**Tuning the strain normal to the plane of AlAgS2 (I-42d) by biaxial strain in the (100) plane**

The aim is to find the biaxial strain in the (100) plane at which AlAgS2 (I-42d) has a strain normal to the plane of -1.493 %, to within 0.300 %. Calculations were carried out with PBEsol+D3 in SIESTA. The setting may take the values -2, -1, +1 and +2 % and no others.

The value obtained at -2 %, the starting point, is 2.816 %. So far the value is too high. It is known that a crystal that is stretched in a plane usually gets thinner across it. The search therefore continues with -1 %, and the result is 1.427 %. From a linear estimate based on the last two runs, about +1.1 % is expected to give the target. The calculation is therefore run at +1 % and returns -1.406 %. This agrees with the target of -1.493 % within the tolerance, and the search ends after three runs.

The table below lists each run described above, in the sequence in which it was performed.

| strain (%) | normal strain (%) |
|---|---|
| -2 | 2.816 |
| -1 | 1.427 |
| 1 | -1.406 |